We want to find the pressure that brings the volume per atom of TaNbC2 (P-6) to 11.75 Å³, give or take 0.02 Å³, using PBE in GPAW. Runs can be done at 0, 2.5, 5, 7.5 and 10 GPa, but not at any setting in between or beyond.

The first run, at 7.5 GPa, gives 11.86 Å³. The current result is too high. Given that pressure lowers the volume per atom, the setting 10 GPa is the sensible next step, and it yields 11.75 Å³. This result is close enough, so no further runs are needed.